Among 9 crystals that contain silicon, the workflow seeks one with a minimum direct gap within 0.30 eV of 8.85 eV, calculating the minimum direct gap with G0W0@PBE in VASP for one candidate at a time. Before these calculations, each structure was relaxed with r2SCAN.

The following table gives the mean atomic mass of every candidate, known in advance.

```
candidate  structure  mean atomic mass (u)
FeSi           P2_13                    42
SnSiO4          Pmmm                    35
Si11Sn            C2                    36
Si2GeSnO8       Cmm2                    31
Li2SiO3       Cmc2_1                    15
SiO2          C222_1                    20
SiSn           P-6m2                    73
OsSi           P2_13                   109
ZrSiC2          P3m1                    36
```

For crystals that contain silicon, the minimum direct gap is mostly smaller where the mean atomic mass is higher, according to earlier results. The next candidate is chosen on this basis.

1. First, SnSiO4 is calculated. Its minimum direct gap is 3.82 eV.
2. This is too low, so the next candidate has a lower mean atomic mass: Li2SiO3, with 15 u. It gives 8.61 eV.

With this crystal the target 8.85 eV is met, and the search ends after two runs.